Here 12 crystals of the CsCl type that contain nickel are searched for a lattice parameter a of 2.82 Å, within 0.01 Å, with one candidate at a time calculated by PBE in CP2K. Listed below is the mean atomic mass of every candidate, which is known in advance.

\begin{tabular}{lr}
\hline
candidate & mean atomic mass (u) \\
\hline
NiGe & 65.66 \\
LiNi & 32.82 \\
NiSi & 43.39 \\
MgNi & 41.50 \\
NiRu & 79.88 \\
ZrNi & 74.96 \\
AlNi & 42.84 \\
ZnNi & 62.04 \\
FeNi & 57.27 \\
TiNi & 53.28 \\
GaNi & 64.21 \\
NiHg & 129.64 \\
\hline
\end{tabular}

The choice is guided by earlier results for crystals of the CsCl type that contain nickel: in these, a higher mean atomic mass mostly comes with a larger lattice parameter a.

1. The search starts with TiNi, which gives 3.01 Å.
2. Next, because the value is too high, comes LiNi, whose mean atomic mass of 32.82 u is lower. Its result is 2.82 Å.

The crystal thus meets the target within the tolerance, and the search ended.